Share of Ge replaced by Si needed for a chosen transverse speed of sound in VMoGe4 (Cmme)

Question: at which share of Ge replaced by Si does the transverse speed of sound of VMoGe4 (Cmme) come to 4.906 km/s, within 0.100 km/s? I answer it with PBEsol calculations in the unnamed plane-wave code. My choice is limited to 0, 25, 50 and 87.5 %.

Starting point 25 %. Result: 4.218 km/s. That is below the target. I cannot yet tell the direction, so I run 87.5 % as well. Result: 5.113 km/s.

The target lies between the results at 25 % and 87.5 %, so I try 50 %. It gives 4.529 km/s. I found no setting within the tolerance. Between the neighbours 50 % and 87.5 % the result passes 4.906 km/s, at about 74 % if I draw a straight line. The nearer of the two is 87.5 %, with 5.113 km/s.